# A wanted surface energy for TiSiC2 (P3m1), reached by changing the thickness of a film with (11-20) faces

Search over thickness of a film with (11-20) faces for TiSiC2 (P3m1). Target surface energy: 1.95 J/m² within 0.01 J/m². Each run is a PET-OMAD-S calculation in UPET 0.3.1. The available settings are 4.9, 6.5, 8.1 and 9.7 Å. No others can be run.

First setting 8.1 Å. The value comes out as 1.97 J/m². The value lies above the target. A second run at 9.7 Å should show the direction. It gives 1.95 J/m². This lies within the tolerance. The search ends.